The task is to find which of 11 crystals that contain titanium has a density of states at the Fermi level of 1.660 states/eV per atom, within 0.060 states/eV per atom. The density of states at the Fermi level is calculated for one candidate at a time with PBEsol in SIESTA.

From previous calculations, the following values of the mean nearest-neighbour distance are known for the candidates.

| candidate | structure | mean nearest-neighbour distance (Å) |
|---|---|---|
| TiSi2 | Fddd | 2.528 |
| TiNb | Cmmm | 2.806 |
| TiSi | rock salt | 2.522 |
| MgTiTlAg | F-43m | 2.911 |
| TiNbGe2 | Amm2 | 2.715 |
| TiTaAl4Ni2 | Pmm2 | 2.543 |
| TiV | Cmmm | 2.670 |
| ZrTiGe | Cmcm | 2.663 |
| LaTiO3 | P3m1 | 2.154 |
| ZrTiH4 | C2/m | 1.932 |
| TiCu | P4/nmm | 2.563 |

Earlier results for crystals that contain titanium show that those with a larger mean nearest-neighbour distance mostly have a higher density of states at the Fermi level. This trend guides the choice of candidates here.

The search began with TiSi. Its density of states at the Fermi level came out as 0.273 states/eV per atom.

The value lies below the target. The next calculation was for TiNb, which has a larger mean nearest-neighbour distance (2.806 Å), and the result was 1.665 states/eV per atom.

The result matches the target of 1.660 states/eV per atom, so this is the crystal that was looked for. The search took two runs.